The search covers 8 crystals that contain platinum. Target: a formation energy of -0.4392 eV/atom, within 0.0300 eV/atom. Each run is one PBE calculation in Quantum ESPRESSO for one candidate. We already know the mean nearest-neighbour distance of every candidate from earlier calculations. Here they are.

```
candidate               mean nearest-neighbour distance (Å)
TiNiPt2Si4 (Pm)                                      2.4285
Cs2AuPtH6 (Fm-3m)                                    2.0755
Fe2PdPt (P4/mmm)                                     2.6896
Cu3Pt2 (R-3m)                                        2.5859
NaPt2 (cubic Laves)                                  2.8317
AuPt (R-3m)                                          2.8495
SrPt3O4 (Pm-3n)                                      2.1533
Al8Co4Ni2PtRh (I4/mmm)                               2.4991
```

In crystals that contain platinum, mean nearest-neighbour distance and formation energy mostly rise together: a larger mean nearest-neighbour distance goes with a higher formation energy. Earlier results show this, and we use it here.

1. We start with AuPt. The result is 0.0304 eV/atom.
2. Above the target. Next candidate: Al8Co4Ni2PtRh, with a smaller mean nearest-neighbour distance of 2.4991 Å. Result: -0.6817 eV/atom.
3. A straight line through the last two results puts the target at a mean nearest-neighbour distance of about 2.6184 Å. Of the remaining candidates, Cu3Pt2 comes nearest (2.5859 Å). It gives -0.0540 eV/atom.

Result: no match. By the search rule and the data so far, the mean nearest-neighbour distance should lie between 2.4991 Å and 2.5859 Å. The remaining candidates all fall outside this range. Closest result: Al8Co4Ni2PtRh, with -0.6817 eV/atom.